# Identifying a crystal with a target change in volume per atom among point defects in crystals that contain tin

The task was to identify which of 12 point defects in crystals that contain tin has a change in volume per atom of -0.64 % within 0.10 %. The change in volume per atom was computed successively for individual candidates with r2SCAN+D3(BJ) in VASP.

The following table gives the distance to the site's neighbours of the candidates, taken from earlier calculations.

```
candidate    crystal structure                      defect  mean distance to neighbours (Å)
Si3GeSnC3                 P3m1                     16.7% N                           2.0522
Sn3Se4S2                  P3m1  Nb-doped, cell of 36 atoms                           2.5651
HfSn4Se10                P-3m1                    8.33% Bi                           2.8394
TaSn2SeS5                 P3m1  Br-doped, cell of 36 atoms                           2.8312
Pt2SnSe6                 P-3m1                      25% In                           2.7208
SnTeS                     P3m1  Sb-doped, cell of 24 atoms                           2.8369
Hf2Sn2Se5S3                 Pm  Bi-doped, cell of 24 atoms                           3.0868
NbSn2S6                  P-3m1   P-doped, cell of 36 atoms                           2.4694
SnSeS                     P3m1                      20% In                           2.7236
PtSnS4                   P-3m1  Sb-doped, cell of 24 atoms                           2.6163
NbSnS4                   P-3m1  Ga-doped, cell of 24 atoms                           2.4476
ZrSnS4                    P3m1  In-doped, cell of 24 atoms                           2.6109
```

Earlier results for point defects in crystals that contain tin show that those with a larger distance to the site's neighbours mostly have a larger change in volume per atom. This trend was used to guide the choice among the candidates.

For HfSn4Se10 with 8.33% Bi, the first candidate, the calculation yields 0.73 %. To lower the result, we selected a crystal with a smaller distance to the site's neighbours: Sb-doped PtSnS4, at 2.6163 Å. Its calculation yields -0.57 %. With the tolerance met, this crystal is identified as the one sought.